To find the biaxial strain in the (110) plane that gives LiMg6InO8 (P4/mmm) a mean nearest-neighbour distance of 2.1112 Å within 0.0010 Å, I ran MACE-MPA-0 calculations in MACE. The setup allows runs at -0.75, 0, +0.75 and +1.5 % and at no other settings.

I started at 0 %, which gives 2.0922 Å. The value so far is too low. Since stretching a crystal usually moves its atoms apart, the next run was +0.75 %, which gave 2.1025 Å. A straight line through the last two runs reaches the target at about +1.38 %. The nearest available setting is +1.5 %, which gives 2.1107 Å. This meets the target of 2.1112 Å within the tolerance, and the search stops after three runs.